The question is at which biaxial strain in the (001) plane the density of Co2Sn3 (P-4c2) comes to 8.781 g/cm³, within 0.020 g/cm³. It was answered by calculations with MACE-MPA-0 using MACE 0.3.16. Runs are restricted to the settings -2, -1, 0, +1 and +2 %.

The search was begun at +1 %, where 8.629 g/cm³ was obtained. Because stretching a crystal usually lowers its density, a value that is too low indicates on which side the next setting should lie. Accordingly, 0 % was tried, with a result of 8.708 g/cm³. According to a straight line through the two latest results, the target lies at about -0.9 %. At -1 %, the nearest possible setting, 8.783 g/cm³ was obtained. The value agrees with the target of 8.781 g/cm³ within the tolerance, and the search was therefore stopped after three runs.